# Which thickness of a film with (10-10) faces gives GaAs (wurtzite) the surface energy we want?

For GaAs (wurtzite), which thickness of a film with (10-10) faces gives a surface energy of 0.601 J/m², within 0.006 J/m²? I find out by running r2SCAN calculations in VASP. I can only run the calculations at 3.4, 6.9, 10.3 and 13.7 Å, so the answer must be picked from these settings.

Starting at 10.3 Å, I obtain 0.615 J/m².

I am above the target and do not yet know in which direction to go. At 13.7 Å I get 0.617 J/m².

The last step went the wrong way, so I try 3.4 Å, on the other side. This gives 0.502 J/m².

The target lies between the results at 3.4 Å and 10.3 Å, so I try 6.9 Å, which lies between them. It gives 0.601 J/m².

This meets the target of 0.601 J/m² within the tolerance, and the search stops.